Among 10 sheets that contain tellurium, I wanted one with an interlayer binding energy of 0.585 J/m², to within 0.008 J/m². The interlayer binding energy was calculated with PBE+D3(BJ) in GPAW 26.7.0 for one candidate at a time. I collected the layer spacing of the candidates from earlier calculations in this table:

| candidate | form | layer spacing (Å) |
|---|---|---|
| BiAsTeSe2 | parallel, Te over Se | 10.46 |
| MoTeSe | turned 180°, Te over Mo | 6.60 |
| HfTeS | turned 180°, Te over S | 6.86 |
| ScInTe2S | turned 180°, S over In | 9.61 |
| Al2TeSe | turned 180°, Se over Te | 8.99 |
| GaTlTeSe | parallel, Te over a hollow | 8.24 |
| SbAsTeSe2 | parallel, Se over Se | 10.42 |
| TiTeSe | parallel, Se over Te | 6.92 |
| Bi2Te2S | turned 180°, Te over Te | 10.86 |
| ScSbTeSe2 | parallel, Te over a deeper Se | 9.61 |

The choice follows a trend seen earlier among sheets that contain tellurium, where a larger layer spacing mostly goes with a lower interlayer binding energy.

For ScSbTeSe2, the first one I calculated, the interlayer binding energy is 0.427 J/m².

To bring the value up I chose TiTeSe, with a smaller layer spacing (6.92 Å). It gives 0.357 J/m².

For TiTeSe the value went the wrong way despite its layer spacing. The rule of thumb does not hold every time, and I carried on. To bring the value up I chose MoTeSe, with a smaller layer spacing (6.60 Å). It gives 0.581 J/m².

This crystal fits the target within the tolerance, and I stopped the search after three runs.